Calculations with PET-OMAD-S in UPET were run to find the biaxial strain in the (001) plane that brought the density of ZrCuSiAs (P4/nmm) to 6.80 g/cm³ within 0.01 g/cm³. Only the settings -2, -1, 0, +1 and +2 % were available for runs.

The starting point was -2 %. The result was 6.94 g/cm³.

The last result was too high. The next setting, 0 %, was chosen on the side indicated by the fact that stretching a crystal usually lowers its density. It gave 6.80 g/cm³. That value lay within the tolerance, and the search was closed.